Locating a crystal with a specified ionisation energy among films that contain arsenic

This search aimed to find, among 12 films that contain arsenic, one whose ionisation energy came within 0.1 eV of 5.6 eV. Each candidate was calculated in turn with r2SCAN using VASP 6.6.1.

Earlier calculations had provided the band gap for every candidate. These values are given in the following table.

```
candidate        crystal structure    film  band gap (eV)
ZnAlAsSe(11-20)                R3m   8.0 Å            2.2
RuAs4(010)                  P2_1/c  10.2 Å            0.2
Ga2In3As5(100)                Imm2   4.2 Å            1.8
CaAgAs(11-20)             P6_3/mmc   4.4 Å            0.7
Al5SbAs2P2(010)               Imm2   4.0 Å            1.6
Ga2AsN(11-20)                 P3m1   3.6 Å            2.4
Cs4CdAsP(11-20)                R3m  15.5 Å            0.7
Al2B3As5(100)                   C2  12.4 Å            1.0
BiAsSe(110)                   Pnma   3.5 Å            0.5
In3As2N(100)                 I-4m2   4.1 Å            0.5
Ga3Sb2As(010)                 Imm2  12.7 Å            0.6
AgPbAsS3(001)               P2_1/c  10.8 Å            1.9
```

Earlier results for films that contain arsenic showed that those with a larger band gap mostly had a higher ionisation energy, and this guided the choice of candidates.

The calculation for CaAgAs(11-20), the first candidate, gave 4.1 eV. This was too low, so a crystal with a larger band gap was tried next: Ga2In3As5(100), with a band gap of 1.8 eV. It gave 5.4 eV. Based on a linear estimate from the last two results, the target corresponded to a band gap of about 2.0 eV. Next came AgPbAsS3(001), the nearest remaining candidate (1.9 eV), which gave 5.6 eV. This crystal met the target within the tolerance, which concluded the search after three runs.